Volume per atom of SiC (Pmm2) as a function of biaxial strain in the (010) plane

The question is which biaxial strain in the (010) plane brings the volume per atom of SiC (Pmm2) to 10.63 Å³, within 0.03 Å³. It is answered with SevenNet-0 in SevenNet. Values are available at -1.2, 0, +1.2 and +2.4 %. Other settings have no entries.

First run: at 0 %, 10.78 Å³.
The value so far is too high. Since stretching a crystal usually gives it more volume, the next run uses -1.2 %. It gives 10.62 Å³.
That is within the tolerance. In total the search took two runs.
Interpolating between the runs gives about -1.12 % for exactly 10.63 Å³.